## Finding the biaxial strain in the (110) plane at which Cu3SbS4 (P-43m) has a given volume per atom

Find the biaxial strain in the (110) plane for which the volume per atom of Cu3SbS4 (P-43m) equals 20.81 Å³, within 0.04 Å³. The calculations use SevenNet-l3i5 and run in SevenNet. A calculation is possible at -3, -2, -1 and 0 %, but at no other setting.

The first run is at 0 %. It gives 21.34 Å³.

The value so far is too high. We know that stretching a crystal usually gives it more volume. So the next setting is -2 %, on the side this points to. It gives 20.80 Å³.

This is within the tolerance, so the search ends.